### Screening of crystals that contain fluorine by band gap

Among 8 crystals that contain fluorine, the one with a band gap of 3.68 eV, within 0.20 eV, is sought. The band gap is calculated with LDA in GPAW for one candidate at a time. Relaxed structures from PBEsol served as input for the calculations reported here. Known values of the mean atomic mass for the candidates are collected in the table below.

| candidate | mean atomic mass (u) |
|---|---|
| ZnF2 (P3_121) | 34.46 |
| Cs2Pb2Br3F3 (Pmm2) | 97.69 |
| Mg2NF (I4_1/amd) | 20.40 |
| SnPbOF2 (Pmmn) | 75.98 |
| CeTl3F6 (Fm-3m) | 86.72 |
| InBTeF4 (F-43m) | 47.03 |
| SrMgF4 (P4/mmm) | 31.32 |
| K2MgF4 (I4/mmm) | 25.50 |

The choice of candidates is guided by earlier results for crystals that contain fluorine, in which a higher mean atomic mass mostly goes with a smaller band gap.

1. The first candidate is Cs2Pb2Br3F3, for which a band gap of 2.70 eV is obtained.
2. This result is below the target, so a crystal with a lower mean atomic mass is taken next: SnPbOF2, whose mean atomic mass is 75.98 u. It gives 2.00 eV.
3. Contrary to expectation, SnPbOF2 gives a value further from the target. This indicates that the mean atomic mass is not all that counts, and further candidates are considered. A lower mean atomic mass is sought in the next candidate because the last result lies below the target. This leads to ZnF2, with 34.46 u, which gives 3.58 eV.

With this result inside the tolerance, the crystal is identified as the one sought, after three runs.